### Picking one of the crystals of three elements by its volume per atom

Here the question was which of 13 crystals of three elements reaches a volume per atom of 14.089 Å³, to within 0.800 Å³. The candidates were done one after another with PBE in the unnamed code. For each candidate, the mean atomic mass is already known, as listed below.

<table>
<tr><th>candidate</th><th>structure</th><th>mean atomic mass (u)</th></tr>
<tr><td>GaAlAs2</td><td>Cm</td><td>61.6</td></tr>
<tr><td>TiTaO4</td><td>I4_1md</td><td>48.8</td></tr>
<tr><td>Re2SO9</td><td>Cmmm</td><td>45.7</td></tr>
<tr><td>AlGa5N6</td><td>R3</td><td>38.3</td></tr>
<tr><td>W3MoO12</td><td>Im-3m</td><td>52.5</td></tr>
<tr><td>YAuS3</td><td>C2/c</td><td>76.4</td></tr>
<tr><td>MgZn2Te3</td><td>Pmm2</td><td>89.6</td></tr>
<tr><td>ScHO2</td><td>Pnma</td><td>19.5</td></tr>
<tr><td>Hf3GeO8</td><td>P4/mmm</td><td>61.3</td></tr>
<tr><td>GaB5P6</td><td>P31m</td><td>25.8</td></tr>
<tr><td>Al2BiAs</td><td>P3m1</td><td>84.5</td></tr>
<tr><td>K4ZnAs2</td><td>R-3m</td><td>53.1</td></tr>
<tr><td>Al3Ga5N8</td><td>P3m1</td><td>33.9</td></tr>
</table>

Earlier results for crystals of three elements show that those with a higher mean atomic mass mostly have a larger volume per atom. That gives a sensible way to choose which candidate to try.

Starting with AlGa5N6, the calculated volume per atom is 11.569 Å³.

That is too low, so the next candidate should have a higher mean atomic mass: TiTaO4, with a mean atomic mass of 48.8 u. It gives 11.479 Å³.

The result for TiTaO4 moved away from the target, against the rule of thumb, so the mean atomic mass is not all that counts. The search goes on. Since the value falls short, the next candidate is K4ZnAs2, whose mean atomic mass of 53.1 u is higher. The result is 37.504 Å³.

The last two results, joined by a straight line, reach the target at a mean atomic mass near 49.2 u. W3MoO12 is the nearest remaining candidate, at 52.5 u, and comes out at 13.979 Å³.

This crystal is the answer, since its result is within the tolerance of the target.